Among 10 crystals that contain ruthenium, we look for a density of 7.009 g/cm³. Anything within 0.200 g/cm³ will do. The density comes from SevenNet-l3i5 calculations in SevenNet, done for one candidate after another.

The mean atomic mass needs no new calculation. Here are the known values for all candidates.

<table>
<tr><th>candidate</th><th>structure</th><th>mean atomic mass (u)</th></tr>
<tr><td>HfTiCuRu</td><td>P4mm</td><td>97.74</td></tr>
<tr><td>CoCu2Ru</td><td>Heusler</td><td>71.77</td></tr>
<tr><td>ScRuBi2O6</td><td>P4/mmm</td><td>66.00</td></tr>
<tr><td>TiTa2RuO8</td><td>P2/m</td><td>53.24</td></tr>
<tr><td>CaRuTeO2</td><td>P4/mmm</td><td>60.15</td></tr>
<tr><td>Sr2RuSnO6</td><td>C2/m</td><td>49.10</td></tr>
<tr><td>Al5Ru</td><td>I4/mcm</td><td>39.33</td></tr>
<tr><td>RuGe</td><td>C2/m</td><td>86.85</td></tr>
<tr><td>CoNi2RuB4</td><td>Pm</td><td>40.08</td></tr>
<tr><td>RuAsS</td><td>P2_1/c</td><td>69.35</td></tr>
</table>

We can use a trend seen in crystals that contain ruthenium. Those with a higher mean atomic mass mostly have a higher density.

The first candidate is Al5Ru. Its density comes out at 3.890 g/cm³. To bring the value up, the next candidate has a higher mean atomic mass: RuAsS (69.35 u). The result is 6.949 g/cm³. We have found the crystal we were looking for. The search is over.